# Biaxial strain in the (001) plane required for a target mean nearest-neighbour distance in Cd2HgS3 (I-4m2)

Calculations with Stillinger-Weber in LAMMPS 22 Jul 2025 were used to find the biaxial strain in the (001) plane at which the mean nearest-neighbour distance of Cd2HgS3 (I-4m2) came to 2.538 Å, to within 0.002 Å. Runs were available for -2, -1, 0, +1 and +2 %, and only for these.

The search began at 0 %, which gave 2.529 Å.

The value so far was too low. Because stretching a crystal usually moves its atoms apart, the next run used +2 %, which gave 2.549 Å.

From the last two runs, a linear estimate placed the target near +0.9 %. Since +1 % was the closest available setting, it was used, giving 2.539 Å.

The search ended here, since the result was within the tolerance.